# Finding the pressure at which TaNbO5 (Cmcm) has a desired minimum direct gap

To establish the pressure at which the minimum direct gap of TaNbO5 (Cmcm) equaled 3.0 eV to within 0.1 eV, a series of rSCAN calculations was run in VASP. Only the settings 0, 2, 4 and 8 GPa were available for the calculations.

We started at 0 GPa and obtained 1.7 eV. Since the opening run at an outermost setting fell short of the target, the search continued on the one remaining side, with 2 GPa, which yielded 1.8 eV. Since the last change was in the correct direction but too small, we continued to 8 GPa and obtained 3.0 eV. The target of 3.0 eV was thus met within the tolerance, and no further runs were made.